At which biaxial strain in the (001) plane does the density of TaNb2N3 (Pmn2_1) come to 10.101 g/cm³, within 0.020 g/cm³? We find out with PBE in VASP. We can run the calculation only at -1.6, -0.8, 0, +0.8 and +1.6 %.

We begin with -0.8 %. This gives 10.463 g/cm³. Our current result is too high. Because stretching a crystal usually lowers its density, we choose 0 % next. That run gives 10.345 g/cm³. We draw a straight line through the last two results. It hits the target near +1.65 %. We run at +1.6 %, the closest setting, and get 10.112 g/cm³. This meets the target of 10.101 g/cm³. The search ends.

Read the table from top to bottom to follow the runs as they happened.

```
strain (%)	density (g/cm³)
-0.8	10.463
0	10.345
1.6	10.112
```